To find the strain along [100] under uniaxial stress at which the uniaxial stress of CoNiSiGe (P2_1) is -1.889 GPa, within 0.400 GPa, I ran a series of calculations with PBE in VASP 6.6.1. Bear in mind that the calculations can be set up at -2.4, -1.2, +1.2 and +2.4 % and at no other settings.

At +1.2 %, the first calculation came out at 1.867 GPa.

The value so far was too high, and since more stretching needs more tensile stress, the next setting had to lie on the side that corrects this. I chose -2.4 %, which gave -4.579 GPa.

A straight line through the last two runs reaches the target at about -0.9 %, and the nearest setting available is -1.2 %, which gave -2.159 GPa.

Since this lies within the tolerance, the search was complete after three runs.